Calculations with LDA in SIESTA 5.4.2 are used to search 16 crystals of space group P3m1 for one with a mean nearest-neighbour distance of 2.3512 Å, within 0.0300 Å. Only one candidate is calculated at a time. Values of mean atomic mass, already available for all candidates, are listed here.

```
candidate    mean atomic mass (u)
Ge2SnC3                     50.00
Al5GaN6                     24.06
Nb3Ge2Sn3C4                 69.01
Zn3CdO4                     46.57
CoCuAgIr                   105.64
CdSiGe2Te5                 102.64
GaInN2                      53.14
LiPO2                       17.48
TaMoN                       96.97
MgCd2S3                     57.55
GeTeSe                      93.07
NbWTe2Se2                  114.98
Sn4Se5S3                    80.49
Sn2SeS3                     68.76
Hg3SeS2                    124.14
Ga4Cu4Se5S3                 64.01
```

For crystals of space group P3m1, earlier results indicate that the mean nearest-neighbour distance is mostly larger where the mean atomic mass is higher. This trend is used in choosing the next candidate.

The search is begun with Sn4Se5S3, for which 2.7560 Å is obtained. As the result is too high, Zn3CdO4 is taken next, its mean atomic mass of 46.57 u being lower. The calculation gives 1.9684 Å. The linear estimate from the last two results is a mean atomic mass of about 63.06 u. Since Ga4Cu4Se5S3, at 64.01 u, is the closest candidate remaining, it is calculated next, giving 2.3503 Å. Since the target of 2.3512 Å is met within the tolerance, this crystal is taken as the answer.